Goal: find among 12 crystals of space group P3m1 a crystal whose volume per atom is 27.791 Å³, within 0.600 Å³. Each candidate was calculated separately with SevenNet-l3i5 in SevenNet 0.13.0. The mean atomic mass was already known for every candidate and is listed below.

```
candidate   mean atomic mass (u)
TiAlCo8Mo2                    62
ZnCdSeS                       72
ZrSi7C8                       24
NiAuSn2                      123
Al7Co4Cu3                     44
Mg3Se2S                       44
GaInAs2                       84
Mg4TeSeS2                     46
AlGaInAs3                     73
GaIn2As3                      87
B2SbP                         44
TiNb2CN2                      46
```

We used a trend from earlier results for crystals of space group P3m1: those with a higher mean atomic mass mostly have a larger volume per atom.

1. The search began with ZrSi7C8. Its volume per atom was 11.226 Å³.
2. The result fell short of the target, so we went to GaIn2As3, whose mean atomic mass of 87 u is higher. It gave 27.718 Å³.

The result was within the tolerance, and the search ended with this crystal.